# GeC (wurtzite): finding the biaxial strain in the (0001) plane that gives the wanted mean nearest-neighbour distance

The question here is which biaxial strain in the (0001) plane brings the mean nearest-neighbour distance of GeC (wurtzite) to 1.983 Å, within 0.002 Å. I ran GFN1-xTB in tblite 0.8.0 to find it. The available runs cover -2.25, -1.5, -0.75 and 0 % and nothing in between.

At 0 % the result is 2.004 Å. At this point the value was too high, and it is known that stretching a crystal usually moves its atoms apart. Following that, I tried −0.75 %, which gave 1.994 Å. From a straight line through the last two runs I expect the target near −1.57 %, so I go to −1.5 %, the closest available. The result is 1.984 Å. That is close enough, so no further runs were needed.